At which biaxial strain in its plane does the minimum direct gap of InS (single layer) come to 1.760 eV, within 0.030 eV? We find out with PBEsol in GPAW. We can run the calculation only at -1.5, -0.75, 0, +0.75 and +1.5 %.

The search starts at 0 %, with a result of 2.035 eV. Too high. To find the direction we need a second point. At +1.5 % the result is 1.767 eV. We are within the tolerance now, and the search stops after two runs.